The target is a volume per atom of 22.19 Å³ for GaAs (zinc blende), within 0.04 Å³. The corresponding uniaxial strain along z is located by a sequence of LDA calculations in the unnamed plane-wave code. The set of settings at which runs are possible is limited to -3, -2.5, -2, -1.5, -1, -0.5, 0, +0.5, +1, +1.5, +2, +2.5 and +3 %.

The search begins at 0 %, where the value is 21.98 Å³. The current value is too low. It is known that stretching a crystal usually gives it more volume. The search therefore moves to +1 %, which yields 22.20 Å³. The target, 22.19 Å³, is thus reached within the tolerance after two runs.